Among 11 crystals of space group C2/m that contain copper, we looked for one with a shear modulus of 36 GPa, within 2 GPa. The shear modulus was calculated with EAM in LAMMPS 22 Jul 2025, candidate by candidate. We started from earlier results. The table gives the volume per atom for each candidate.

| candidate | volume per atom (Å³) |
|---|---|
| Co2Ni3Cu | 11.1 |
| Ti2CuMo9 | 15.7 |
| Co2Cu2Ag | 12.9 |
| Cu6Ag | 12.7 |
| Cu5Pt | 11.8 |
| CoCuAg2 | 14.6 |
| CoCu5 | 11.7 |
| CuAgPd2 | 14.7 |
| Al5Cu | 15.9 |
| NiCu2Pt | 11.7 |
| CoNiCu | 11.3 |

Earlier results for crystals of space group C2/m that contain copper showed a pattern. Those with a larger volume per atom mostly had a lower shear modulus. This guided the choice. NiCu2Pt was calculated first. The shear modulus was 61 GPa. This was too high. We picked CoCuAg2, with a larger volume per atom of 14.6 Å³. The result was 43 GPa. A linear estimate placed the target at a volume per atom of about 15.7 Å³. Among the remaining crystals, Ti2CuMo9 was closest at 15.7 Å³. It came out at 99 GPa. The value for Ti2CuMo9 went the wrong way. Volume per atom did not explain everything. We kept searching. Being too high, this points towards a larger volume per atom. The candidate Al5Cu, with a volume per atom of 15.9 Å³, gives 36 GPa. This crystal met the target of 36 GPa. The search ended.